Finding the thickness of a film with (0001) faces at which Co (hcp) reaches a target mean nearest-neighbour distance

At what thickness of a film with (0001) faces does Co (hcp) reach a mean nearest-neighbour distance of 2.4107 Å, within 0.0030 Å? Calculations with PBEsol in Quantum ESPRESSO can answer that, as follows. Only the following settings can be run: 4, 7.9, 11.9 and 15.9 Å.

I started at 11.9 Å, which gives 2.4017 Å. That is too low, and from one run alone it is not clear which way to go, so a second run is made at 7.9 Å. It gives 2.3874 Å.

The result got further from the target, so I switched direction and tried 15.9 Å, which gives 2.4107 Å. That falls within the tolerance around the target, which ends the search.